### Search among crystals that contain tin for a target band gap

The aim was to find which of 10 crystals that contain tin had a band gap of 0.86 eV, within 0.10 eV. The band gap was calculated for one candidate at a time with WC in FLEUR. Structure relaxation had been done earlier with r2SCAN. Known values of the mean atomic mass for the candidates were as follows.

| candidate | mean atomic mass (u) |
|---|---|
| MgSnSeS (Pmm2) | 64 |
| SnPbBiSbCl2O4 (Amm2) | 79 |
| Ba2TiSnO6 (Fm-3m) | 54 |
| Ta3Sn (Pm-3n) | 165 |
| Li2MgSnS4 (Pc) | 36 |
| TiGe2SnO6 (Fm-3m) | 41 |
| Cu3Sn (P6_3/mmc) | 77 |
| SnAs (rock salt) | 97 |
| SnC (wurtzite) | 65 |
| CoPdSn2 (P-3m1) | 101 |

For crystals that contain tin, earlier results indicated that the band gap was mostly smaller when the mean atomic mass was higher. Candidates were picked on that basis.

The first candidate was TiGe2SnO6, with a calculated band gap of 1.79 eV. The result lay above the target. The next candidate, SnC, had a higher mean atomic mass (65 u) and gave 0.87 eV. With this result inside the tolerance, the crystal was identified and no further candidates were examined. The search used two runs.